Locating a prescribed work function within sheets that contain niobium

The aim is to find, among 12 sheets that contain niobium, one with a work function of 5.49 eV, within 0.04 eV. Candidates are calculated one after the other with PBEsol in GPAW 26.7.0. From earlier calculations, the mean nearest-neighbour distance is known for each candidate. The values are:

```json
[
  {"candidate": "NbSeS", "mean nearest-neighbour distance (Å)": 2.4985},
  {"candidate": "NbCrSe2S2", "mean nearest-neighbour distance (Å)": 2.4072},
  {"candidate": "Nb2SnS6", "mean nearest-neighbour distance (Å)": 2.4919},
  {"candidate": "Nb2SnSe6", "mean nearest-neighbour distance (Å)": 2.6206},
  {"candidate": "Nb3SnS8", "mean nearest-neighbour distance (Å)": 2.4724},
  {"candidate": "Nb2CO2", "mean nearest-neighbour distance (Å)": 2.0990},
  {"candidate": "Nb2PdS6", "mean nearest-neighbour distance (Å)": 2.3911},
  {"candidate": "Nb2SnTe6", "mean nearest-neighbour distance (Å)": 2.8192},
  {"candidate": "NbW3S8", "mean nearest-neighbour distance (Å)": 2.4014},
  {"candidate": "NbSn2Te4SeS", "mean nearest-neighbour distance (Å)": 2.6788},
  {"candidate": "TaNbSb2S8", "mean nearest-neighbour distance (Å)": 2.4747},
  {"candidate": "Nb2Te2SeS", "mean nearest-neighbour distance (Å)": 2.5657}
]
```

Previous results on sheets that contain niobium indicate that the work function is mostly smaller when the mean nearest-neighbour distance is larger. This trend directs the search.

1. The first candidate is Nb2Te2SeS. Its work function comes out as 5.09 eV.
2. Too low. A crystal with a smaller mean nearest-neighbour distance is chosen, Nb2PdS6 (2.3911 Å), and gives 5.68 eV.
3. By a linear estimate, the target corresponds to a mean nearest-neighbour distance of about 2.4473 Å. Among the remaining crystals, Nb3SnS8 at 2.4724 Å is closest. It gives 5.46 eV.

The crystal meets the criterion, so no further candidate is needed. Total: three runs.